Dependence of the volume per atom of Sr (bcc) on share of Sr replaced by Li

To locate the share of Sr replaced by Li that brings the volume per atom of Sr (bcc) to 50.7 Å³ (tolerance 2.0 Å³), we carried out a series of PBEsol calculations with VASP. Calculations are available only at the following settings: 0, 25, 50, 75 and 100 %.

The first run, at 100 %, gives 20.1 Å³.

The first run used the extreme setting and returned a value that was too low. This left settings on a single side of it, of which 75 % was tried next. The result was 29.4 Å³.

Drawing a straight line through the two most recent runs gives an estimate of about 18 %. The nearest setting available is 25 %, which yields 45.6 Å³.

A straight line through the last two runs reaches the target at about 9 %. The nearest available setting, 0 %, gives 51.0 Å³.

This agrees with the target of 50.7 Å³ within the tolerance, and the search ends after four runs.